This search covers 14 films with (100) faces that contain arsenic. The goal is an ionisation energy of 5.4 eV, within 0.1 eV. Each candidate is calculated in turn with r2SCAN in VASP.

The following values of the band gap were calculated earlier. There is one per candidate.

```
candidate         crystal structure    film  band gap (eV)
Al2GaSbAs2(100)               I-4m2   6.3 Å           0.25
AlIn2SbAs2(100)                Imm2   8.5 Å           1.26
AlGa2SbAs2(100)               I-4m2   6.2 Å           0.22
In5Sb2As3(100)                I-4m2   4.4 Å           1.19
Ga5As2P3(100)                    C2   4.4 Å           0.29
AlGa2Sb2As(100)                Imm2   8.6 Å           0.74
Al2AsP(100)                  Pmn2_1   3.9 Å           2.45
Al2Ga3Sb4As(100)               Imm2   4.3 Å           1.06
Al2Ga3As5(100)                I-4m2   8.0 Å           1.37
KNa2AsO4(100)                 I-42m  14.3 Å           3.90
Al5As3P2(100)                 I-4m2   7.9 Å           1.55
GaAlAs2(100)                 Pmn2_1  10.1 Å           1.13
SrZnAsF(100)                 P4/nmm   8.1 Å           1.42
Ga2AgAsSe2(100)               I-4m2   4.0 Å           0.34
```

Earlier results for films with (100) faces that contain arsenic show a trend. Those with a larger band gap mostly have a higher ionisation energy. This trend guides the choice of candidates.

1. Candidate one is Al5As3P2(100). Its calculated ionisation energy is 5.7 eV.
2. The result is above the target. The next candidate should have a smaller band gap. That is GaAlAs2(100), at 1.13 eV, which gives 5.4 eV.

The search is complete after two runs. This crystal meets the target.